Calculations with PET-OMAD-S in UPET tell us at which share of Cl replaced by Br the entropy at 298 K of RbCl (rock salt) equals 52.99 J/(K·mol of atoms) within 0.30 J/(K·mol of atoms). The available runs use 0, 25, 50, 75 and 100 %, and nothing lies in between.

The first run, at 0 %, gives 47.95 J/(K·mol of atoms). The search starts at the end of the available range, but the value there is too low. As a result, every remaining candidate lies on one side, and 25 % comes next. It yields 49.86 J/(K·mol of atoms). Drawing a straight line through the last two results, we expect the target at about 66 %. The closest setting we can use is 75 %, which yields 53.15 J/(K·mol of atoms). That is close enough to the target of 52.99 J/(K·mol of atoms), and the search ends here.